## Finding the share of Ni replaced by Ag that gives Mn2Fe3Ni7 (Fmmm) a set lattice parameter a

Find, with r2SCAN in the unnamed code, the share of Ni replaced by Ag that gives Mn2Fe3Ni7 (Fmmm) a lattice parameter a of 5.229 Å within 0.002 Å. The available settings are 0, 4.76, 7.14 and 14.29 %, and no others.

The run at 4.76 % comes out at 5.232 Å. Too high, but which way to go is not yet known. At 0 %: 5.224 Å. The search ends without a match. The results for 0 % and 4.76 % enclose 5.229 Å, yet both miss the tolerance, 4.76 % being closer with 5.232 Å. A straight line gives about 3.0 %.